We searched for the share of Ge replaced by Sn that brought the formation energy of GeSeS (Pc) to -0.424 eV/atom, to within 0.002 eV/atom, using r2SCAN+D3(BJ) calculations in GPAW 26.7.0. Only a fixed set of settings was available for the simulations: 0, 25, 50, 75 and 100 %.

The initial run was made at 25 % and gave -0.391 eV/atom. The first value was too high. Without knowing which way to move, we ran a second calculation at 50 %, which gave -0.403 eV/atom. The last two runs, joined by a straight line, pointed to roughly 94 %. At 100 %, the closest setting on offer, the result was -0.425 eV/atom. This result fell within the tolerance, so no further runs were needed. In all, the search took three runs.